**Tuning the strain normal to the plane of GaInN2 (P3m1) by biaxial strain in the (0001) plane**

At which biaxial strain in the (0001) plane does the strain normal to the plane of GaInN2 (P3m1) reach 0.888 %, within 0.090 %? This was determined by PET-OMAD-S calculations in UPET. Calculations are available only at -1.5, -0.75, +0.75 and +1.5 %.

At +0.75 %, the initial calculation yields -0.447 %.

The result up to this point is too low. Given that a crystal that is stretched in a plane usually gets thinner across it, the setting -1.5 % is taken next, and it gives 0.904 %.

As this lies within the tolerance around the target value, 0.888 %, the search stops here after two runs.